Using PET-OMAD-S in UPET 0.3.1, we search for the share of Zn replaced by Cu at which ZnS (zinc blende) has a volume per atom of 18.625 Å³, to within 0.100 Å³. Calculations are available only at 0, 25, 50, 75 and 100 %.

At 0 %, the first calculation yields 19.223 Å³.

At the extreme setting the first result was too high, which leaves settings on one side only. The next run, at 25 %, gave 18.625 Å³. The target of 18.625 Å³ is thus met within the tolerance, and the search stops here.